Among 12 crystals that contain bismuth, one with a volume per atom of 22.99 Å³ (tolerance 0.80 Å³) is sought. Candidates are calculated one after the other with PBE in VASP.

To guide the choice, the table below gives the known mean atomic mass of every candidate.

```
candidate         structure  mean atomic mass (u)
BiSb4O               P6/mmm                   119
GeBiO4                F-43m                    58
Bi2Se3                 Cmmm                   131
Al3BiO3                  Cm                    48
CaBiCl3    cubic perovskite                    71
Be2Bi           cubic Laves                    76
Zr2BiN2               P-6m2                    84
Sc2GaBiO2             P-6m2                    67
BiN                    Cmmm                   111
Bi6O                  P-31m                   181
BiTe                WC type                   168
LaBi              rock salt                   174
```

The choice of candidates is guided by earlier results for crystals that contain bismuth, in which a higher mean atomic mass mostly came with a larger volume per atom.

1. The first candidate is GeBiO4, and its volume per atom comes out as 12.29 Å³.
2. That is below the target, so we choose BiSb4O, whose mean atomic mass of 119 u is higher. It gives 24.64 Å³.
3. From a linear estimate through the last two results, the target lies near a mean atomic mass of 111 u. The closest remaining candidate is BiN, at 111 u, which gives 23.75 Å³.

BiN meets the target with 23.75 Å³.